This memo describes a search among 10 crystals that contain tin for a crystal whose density is 7.89 g/cm³, within 0.20 g/cm³. Each candidate is calculated in turn with PBEsol in VASP.

Each candidate's mean atomic mass is already available and is shown in the table below.

| candidate | mean atomic mass (u) |
|---|---|
| SnPb3Te4 (Cmmm) | 156.3 |
| BaSnPbO4 (Cmc2_1) | 75.3 |
| PdPtSnSb (P3m1) | 135.5 |
| SiGe2Sn3 (P3m1) | 88.2 |
| Si2GeSn2Pb (P3m1) | 95.6 |
| WSnS5 (I4mm) | 66.1 |
| NiCuPdSn (Pmm2) | 86.8 |
| Si2Ge3Sn3 (P3m1) | 78.8 |
| CaMgSn2O6 (R3) | 39.8 |
| ZrSnTe4 (Cmmm) | 120.1 |

Earlier results for crystals that contain tin show that those with a higher mean atomic mass mostly have a higher density. This guides the choice of candidates.

First, SiGe2Sn3 is calculated, giving 5.22 g/cm³. Since the value is too low, the next choice is ZrSnTe4, with a higher mean atomic mass of 120.1 u. The result is 5.94 g/cm³. The result is below the target. We therefore move to a crystal with a higher mean atomic mass, namely SnPb3Te4 (156.3 u), which gives 7.90 g/cm³. This is the crystal the search was looking for.